# Finding a target maximum gap near the Fermi level among carbon-doped crystals that contain arsenic

The question here is which of 12 carbon-doped crystals that contain arsenic reaches a maximum gap near the Fermi level of 0.332 eV, within 0.080 eV. Candidates are calculated one after the other with r2SCAN, using VASP. For each candidate, the distance to the site's neighbours is already known from previous calculations. These values are listed below.

| candidate | crystal structure | defect | mean distance to neighbours (Å) |
|---|---|---|---|
| B12AsP | R3m | C-doped, cell of 56 atoms | 1.7750 |
| Al2AsP | P3m1 | C-doped, cell of 48 atoms | 2.0336 |
| Ga2InAs3 | P3m1 | C-doped, cell of 36 atoms | 2.1405 |
| B6As | R-3m | C-doped, cell of 28 atoms | 1.7861 |
| Al2Ga2As3P | P-4m2 | C-doped, cell of 32 atoms | 2.0145 |
| Ga3AlAs4 | P3m1 | C-doped, cell of 32 atoms | 2.0596 |
| GaAs | wurtzite | C-doped, cell of 36 atoms | 2.0405 |
| Al5GaAs6 | Pmm2 | C-doped, cell of 24 atoms | 2.0109 |
| AlAs | zinc blende | C-doped, cell of 32 atoms | 1.9987 |
| B6AsP5 | Cm | C-doped, cell of 36 atoms | 1.7119 |
| AlGaSbAs | Pmm2 | C-doped, cell of 32 atoms | 2.0337 |
| GaAlAs2 | P3m1 | C-doped, cell of 36 atoms | 2.0069 |

Among carbon-doped crystals that contain arsenic, earlier results suggest that the maximum gap near the Fermi level mostly falls as the distance to the site's neighbours rises. The search uses this to choose the next candidate.

The first candidate is C-doped Al2Ga2As3P, and its maximum gap near the Fermi level comes out as 1.366 eV. That is above the target. The next candidate therefore has a larger distance to the site's neighbours: C-doped Ga2InAs3, at 2.1405 Å, which gives 0.381 eV. This is the crystal that was looked for, found after two runs.